The question was at which biaxial strain in the (001) plane the volume per atom of Ba2HfTiO6 (P4/mmm) comes to 14.1 Å³, within 0.1 Å³. I answered it by calculations with MACE-MPA-0 in MACE. The calculations can only be carried out at 0, +1.2, +2.4 and +3.6 %, so the answer is limited to these settings.

The calculation at +2.4 %, the first of the series, gave 14.5 Å³. With the result too high, I relied on the fact that stretching a crystal usually gives it more volume. That points towards +1.2 %, which gave 14.3 Å³. A linear estimate from the last two runs places the target at about 0.0 %. I ran the nearest available setting, 0 %, and obtained 14.0 Å³. With this result the target is met within the tolerance, after three runs.